The search covers 11 crystals of space group Imm2 and looks for a minimum direct gap of 0.53 eV, allowing 0.10 eV. Candidates are calculated singly with PBE+D3, using CP2K.

The mean atomic mass of every candidate is already known and is listed in the table below.

```
candidate,mean atomic mass (u)
CsRbIn2BrCl5,70.5
Ge2N2O,37.9
Al3Ga2Sb4As,78.2
GaIn2P3,65.4
MgZn2Se3,65.3
Al3AsP2,36.3
In2B3N5,33.2
Ga2InN3,49.4
B3PN2,15.2
AlB3N4,14.4
Al2Ga3Sb3As2,77.8
```

In earlier results for crystals of space group Imm2, crystals whose mean atomic mass is higher mostly have a minimum direct gap that is smaller, which serves as a guide for the selection.

The first calculation, for B3PN2, yields 0.82 eV.

Since the result lies above the target, a crystal with a higher mean atomic mass is taken next: In2B3N5, at 33.2 u, which gives 1.32 eV.

The result for In2B3N5 moved away from the target, against the rule of thumb, which shows that mean atomic mass is not all that matters. The search continues. With the last result too high, Ga2InN3 is chosen next for its higher mean atomic mass of 49.4 u. Its calculation gives 0.58 eV.

This crystal satisfies the target within the tolerance, which ends the search after three runs.